Matching a wanted elastic constant C12 within a set of crystals of space group P6/mmm that contain boron

Among 15 crystals of space group P6/mmm that contain boron, a crystal with an elastic constant C12 of 106.17 GPa, within 4.00 GPa, is sought. The candidates are calculated individually with PBEsol in the unnamed code.

Values of the formation energy, known from earlier calculations, are listed for all candidates below.

| candidate | formation energy (eV/atom) |
|---|---|
| ScNbB4 | -0.96 |
| TiNbB4 | -0.98 |
| HfNbB4 | -0.94 |
| ThLaIr6B4 | -0.68 |
| NbB2 | -0.79 |
| VB2 | -0.80 |
| TaB2 | -0.71 |
| MoB2 | -0.34 |
| CaPt6B2 | -0.56 |
| YPt6B2 | -0.68 |
| ZrNbB4 | -0.94 |
| SrPt6B2 | -0.53 |
| HfB2 | -1.08 |
| LuB2 | -0.75 |
| ThLaRu6B4 | -0.47 |

In earlier results for crystals of space group P6/mmm that contain boron, the formation energy and the elastic constant C12 mostly rise together, so that a higher formation energy tends to accompany a higher elastic constant C12. This informs the choice of candidate. The search starts with NbB2, and the result is 123.30 GPa. Since the value exceeds the target, the next candidate has a lower formation energy. This is HfNbB4 (-0.94 eV/atom), which yields 103.40 GPa. This is the crystal that was sought, and the search ends here.